# Finding the biaxial strain in the (0001) plane that gives ScIn3Fe2S8 (R-3m) a chosen density

The question here is at which biaxial strain in the (0001) plane the density of ScIn3Fe2S8 (R-3m) reaches 4.113 g/cm³, to within 0.005 g/cm³. We answer it with PBE calculations in VASP. Keep in mind that the search is limited to the settings -0.75, 0, +0.75 and +1.5 %, because runs can only be carried out at these.

The first run, at 0 %, gives 4.187 g/cm³.

The result so far is too high. Since stretching a crystal usually lowers its density, the next setting should lie on the side that corrects this, so we ran +1.5 %, which gave 4.116 g/cm³. The value is within the tolerance, which completes the search after two runs.